## Screening crystals of space group P2/m by density

The question is which of 9 crystals of space group P2/m has a density of 5.006 g/cm³, within 0.200 g/cm³. I calculated the density one candidate at a time with MACE-MPA-0 in MACE.

The table below gives the known mean atomic mass of each candidate.

| candidate | mean atomic mass (u) |
|---|---|
| TaNb3Se8 | 91 |
| TaNbAs4 | 96 |
| CoCu2AuSn4 | 107 |
| Sr2ZrHfP4 | 71 |
| ZrHfNb2Se8 | 91 |
| ZrW2Mo | 139 |
| Al5InN6 | 28 |
| TiNb2Re | 105 |
| La2Mn3Ir3Ge4 | 109 |

Earlier results for crystals of space group P2/m suggest that the density is mostly higher when the mean atomic mass is higher. That guided my choice.

For La2Mn3Ir3Ge4, my first candidate, the density is 10.236 g/cm³.

With the value too high, the next candidate is Sr2ZrHfP4, with a lower mean atomic mass (71 u). It yields 5.141 g/cm³.

So this crystal is the answer, after two runs.